Objective: find the share of Al replaced by Ga at which the band gap of Al2AsP (Pmn2_1) reaches 1.19 eV, within 0.01 eV. Method: PBEsol calculations in the unnamed plane-wave code. Only the settings 0, 25, 50, 75 and 100 % can be run.

Starting at 100 %, the calculation gives 1.03 eV. The extreme setting used first gave a value below the target, so the search continues on one side only, with 75 %. The result is 1.17 eV. The result moved toward the target but did not reach it, so the search continues to 25 %, which gives 1.24 eV. The last two runs, joined by a straight line, give an estimate of about 61 %. The next run is at 50 %, the nearest setting available, and gives 1.23 eV. The results for the adjacent settings 50 % and 75 % enclose 1.19 eV, yet each lies outside the tolerance. The closest result belongs to 75 % and amounts to 1.17 eV. Joining the two results by a straight line gives an estimate of about 67 % for the target.